The aim is a lattice parameter a of 6.60 Å for La2WS6 (R-3), within 0.01 Å, by changing the pressure. Each setting was calculated with PET-OMAD-S, using UPET. One thing to be aware of is that the setting cannot be varied freely. Runs are possible at 0, 1.5, 3 and 4.5 GPa and at no other values.

The first run, at 0 GPa, gives 6.70 Å. The current result is too high, and pressure usually shortens the lattice parameters. Putting those two together, the next setting to try was 1.5 GPa. It gave 6.66 Å.

Still not there, although the change went the right way. The next setting is 3 GPa, further on, and it gives 6.63 Å. A linear estimate from the last two runs suggests 4.5 GPa. I ran the nearest available setting, 4.5 GPa, and got 6.59 Å. Since this is within the tolerance, the search is finished, with four runs in total.